# Selecting a crystal with a set minimum direct gap from crystals that contain oxygen

Among 8 crystals that contain oxygen, the workflow seeks one with a minimum direct gap within 0.09 eV of 4.19 eV, calculating the minimum direct gap with r2SCAN+rVV10 in the unnamed plane-wave code for one candidate at a time.

The table lists the formation energy for each candidate, taken from earlier calculations.

| candidate | formation energy (eV/atom) |
|---|---|
| TaInO4 (P2/c) | −2.6833 |
| K2Na2I2O (I4/mmm) | −1.5437 |
| KHf2BiO6 (I-42m) | −2.8953 |
| ZrSn2Pb3O9 (P-3m1) | −2.0160 |
| Ba2ZrTiO6 (P4mm) | −3.5813 |
| CdSnO2 (P4/nmm) | −1.1730 |
| Ba2LaTaO6 (R-3) | −3.4370 |
| Ba2TaAlO6 (Fm-3m) | −3.3802 |

In earlier results on crystals that contain oxygen, formation energies and minimum direct gaps mostly move in opposite directions, a higher formation energy going with a smaller minimum direct gap. The search relies on this. The search starts with K2Na2I2O, whose minimum direct gap comes out as 1.94 eV. This is too low, so the next candidate has a lower formation energy: Ba2TaAlO6, with −3.3802 eV/atom. It gives 4.14 eV. With this crystal the target 4.19 eV is met, and the search ends after two runs.